Goal of this search: a density of 4.65 g/cm³ for LiGaGe (P6_3mc), with a tolerance of 0.02 g/cm³. The setting varied is biaxial strain in the (0001) plane. Calculations use PBEsol in GPAW. For this search, the available settings are -2, -1, 0, +1 and +2 %. Values in between cannot be calculated.

We start at 0 %. The result is 4.80 g/cm³.

We know that stretching a crystal usually lowers its density. The current value is too high. This points to +1 % as the next setting. The result is 4.73 g/cm³.

The linear estimate from the last two runs is +2.1 %. Nearest to that is +2 %, which gives 4.65 g/cm³.

That is close enough to 4.65 g/cm³. The search stops after three runs.